Which of 12 crystals that contain nitrogen has a Young's modulus of 104 GPa, within 10 GPa? We calculate the Young's modulus for one candidate at a time, with SevenNet-0 in SevenNet.

Here is the volume per atom of each candidate, as known from earlier calculations.

```
candidate          volume per atom (Å³)
HfGe5N8 (F-43m)                  10.883
Zr3TiNb2N6 (C2/m)                11.534
Zr4Hf2C3N3 (C2/m)                12.547
HfTa2Nb4N7 (C2/m)                11.115
HfTiN2 (Pmmn)                    10.728
NaN3 (R-3m)                      15.251
La2C2BrN4Cl (P-1)                16.762
Ti6CN5 (Cmmm)                     9.681
Ga4PN3 (P-43m)                   14.104
TaWMoN3 (P3m1)                   10.579
In3TlN4 (P3m1)                   16.607
Y3InPN3 (P4/mmm)                 16.823
```

We draw on earlier results for crystals that contain nitrogen. In these, a larger volume per atom mostly means a lower Young's modulus. That steers the choice. The first candidate is HfGe5N8. Its Young's modulus comes out as 215 GPa. The result lies above the target. The next candidate needs a larger volume per atom. We take Ga4PN3 (14.104 Å³) and get 107 GPa. This crystal meets the target. No further calculation is needed.